# Identifying a crystal with a chosen minimum direct gap among sheets that contain sulfur

This search targets a minimum direct gap of 2.455 eV, within 0.060 eV, among 12 sheets that contain sulfur. Each candidate is calculated separately with r2SCAN+D3(BJ) in GPAW.

Below, each candidate is given with its mean nearest-neighbour distance from prior calculations.

| candidate | form | mean nearest-neighbour distance (Å) |
|---|---|---|
| PtSnSe2S2 | single layer | 2.464 |
| SnSeS | turned 180°, Se over Se | 2.625 |
| HfS2 | 3 layers | 2.542 |
| GaS | 4 layers | 2.336 |
| Bi2S3 | parallel, S over S | 2.772 |
| Hf2TeSeS2 | 2 layers | 2.617 |
| In2SeS | turned 180°, S over Se | 2.581 |
| HfSeS | parallel, Se over Hf | 2.585 |
| Pt4Se7S | 2 layers | 2.470 |
| SiS2 | 2 layers | 2.151 |
| Sn4TeSe4S3 | 2 layers | 2.656 |
| InS | 3 layers | 2.518 |

For sheets that contain sulfur, a smaller minimum direct gap has mostly been found together with a larger mean nearest-neighbour distance, and the selection relies on this. First, PtSnSe2S2 is calculated, yielding 1.748 eV. Since the value lies below the target, we choose GaS, a crystal with a smaller mean nearest-neighbour distance (2.336 Å). It returns 2.446 eV. The search concludes with this crystal, which matches the target.